**Selecting a crystal by electronic permittivity among crystals that contain strontium**

Task: among 12 crystals that contain strontium, find one with an electronic permittivity of 3.41 (tolerance 0.10). Method: PBEsol, in VASP 6.6.1, one candidate per run.

For each candidate, the band gap is already available from earlier calculations:

```
candidate   structure  band gap (eV)
Sr2PtTeO6        C2/m           1.93
Sr2ZrHfO6        P4/m           3.40
SrCa2F6        I4/mmm           6.95
BaSrScTaO6      F-43m           3.07
SrTiO3            R3m           1.91
Sr3CaSe4        Pm-3m           1.99
SrZrO3         P4/mbm           3.23
BaSrTi2O6        P4mm           1.78
BaSr2Cl6          P-6           4.43
BaSrHfPbO6       Pmmm           1.68
SrZrO3           P4mm           3.33
BaSrTi2O6        I4mm           1.80
```

The choice is guided by earlier results for crystals that contain strontium, in which those with a larger band gap mostly have a lower electronic permittivity. For SrZrO3 (P4/mbm), the first candidate, the electronic permittivity is 4.68. Too high. Next candidate, larger in band gap: BaSr2Cl6 (4.43 eV), with 3.42. The target is 3.41, and this crystal meets it. Total: two runs.